The aim was to find the biaxial strain in the (10-10) plane for which the density of CdSe (wurtzite) equals 5.59 g/cm³ within 0.01 g/cm³. All runs used Stillinger-Weber in LAMMPS. Calculations are available only at the following settings: -1, 0, +1 and +2 %.

The first setting, -1 %, gives a value of 5.82 g/cm³. Because stretching a crystal usually lowers its density, a value that is too high indicates on which side the target lies. The next run was therefore made at 0 % and yielded 5.74 g/cm³. A linear estimate from the last two results places the target near +1.9 %. At the closest available setting, +2 %, we obtain 5.59 g/cm³. The result is within the tolerance, so no further runs were required.

The calculations described above are listed in the following table in the order in which they were performed.

| strain (%) | density (g/cm³) |
|---|---|
| -1 | 5.82 |
| 0 | 5.74 |
| 2 | 5.59 |